The question here concerns AlGa7P8 (P-4m2): for what biaxial strain in the (001) plane is its in-plane stress equal to 1.89 GPa, within 0.40 GPa? I address it with r2SCAN+D3(BJ), as implemented in the unnamed code. The available data are limited to the settings -2.4, -1.2, +1.2 and +2.4 %.

The first run, at -1.2 %, gives -1.90 GPa. The value so far is too low. Since more stretching needs more tensile stress, I move to +1.2 %, which gives 1.75 GPa. This lies within the tolerance of the target, so I end the search here, after two runs.